### Finding the strain along [110] under uniaxial stress that gives InCuSe2 (I-42d) a chosen density

For InCuSe2 (I-42d), the question is at which strain along [110] under uniaxial stress the density reaches 5.408 g/cm³, within 0.004 g/cm³. Calculations with PBE in GPAW answer it one run at a time. Only the following settings can be computed: 0, +1.5, +3 and +4.5 %.

The first run, at 0 %, gives 5.492 g/cm³. It is known that stretching a crystal usually lowers its density. Because the result obtained so far is too high, the next run uses +3 %, and it yields 5.433 g/cm³. Following a straight line through the latest two runs leads to roughly +4.3 %. At +4.5 %, the closest setting, the value is 5.407 g/cm³. This run, at +4.5 %, gives 5.407 g/cm³ and meets the target. In all, three runs were needed.